Among 12 crystals of space group R3m that contain gallium, one with a bulk modulus of 59.92 GPa, within 2.00 GPa, is sought. Candidates are calculated one at a time with MACE-MPA-0 in MACE.

The table below lists the volume per atom of every candidate, taken from earlier calculations.

| candidate | volume per atom (Å³) |
|---|---|
| Al3GaIn3As7 | 25.96 |
| LiGaAsI | 27.63 |
| AlGa3Sb3As | 28.31 |
| MgAlGa3CdS8 | 20.00 |
| GaBP2 | 15.84 |
| AlGa3Sb2As2 | 26.78 |
| Y2Sc2GaN5 | 12.41 |
| Ga3In2Sb5 | 32.31 |
| Zn4Al7Ga | 17.76 |
| Ga3In4As5P2 | 26.41 |
| Al7GaCu4 | 16.19 |
| Al4Ga4As3PN4 | 16.53 |

The choice is guided by earlier results for crystals of space group R3m that contain gallium, in which the bulk modulus is mostly lower where the volume per atom is larger.

1. For AlGa3Sb3As, the first candidate, the bulk modulus comes out as 50.79 GPa.
2. Since the result is too low, AlGa3Sb2As2 is taken next, with its smaller volume per atom of 26.78 Å³. It gives 52.38 GPa.
3. Drawn through the last two results, a straight line meets the target at a volume per atom of about 19.52 Å³. Nearest among those left is MgAlGa3CdS8, at 20.00 Å³. It yields 79.24 GPa.
4. A linear estimate from the last two results places the target near a volume per atom of 24.88 Å³. The closest remaining candidate is Al3GaIn3As7 (25.96 Å³), which gives 61.06 GPa.

This is the crystal in question, and no further candidates need be examined.